# Crystals that contain barium with a given bulk modulus

The search seeks, among 12 crystals that contain barium, one with a bulk modulus of 110.84 GPa to within 5.00 GPa, calculating each candidate in turn with r2SCAN in VASP.

For each candidate, the formation energy from earlier calculations is as follows.

```
candidate  structure  formation energy (eV/atom)
Ba2CoWO6       Fm-3m                      -2.622
BaCu2S2       I4/mmm                      -1.125
BaAlSn         P-6m2                      -0.565
Ba2ZrTiO6       P4mm                      -3.515
BaAlSi         P-6m2                      -0.470
BaTaNO2       P4/mmm                      -2.619
Ba2BiPO6       Fm-3m                      -2.351
BaPbO2        P4/mmm                      -1.929
Ba2YTaO6       Fm-3m                      -3.522
BaPb2      CdI2 type                      -0.657
Ba2TaAlO6     P4/mmm                      -3.286
Ba2AgSbO6       I4/m                      -1.962
```

Earlier results for crystals that contain barium show that those with a higher formation energy mostly have a lower bulk modulus, which guides the choice of candidates.

Starting with BaCu2S2, the result is 69.86 GPa. To raise the result, Ba2AgSbO6, with a lower formation energy of -1.962 eV/atom, is calculated next: 113.55 GPa. This crystal meets the criterion, and the search concludes after two runs.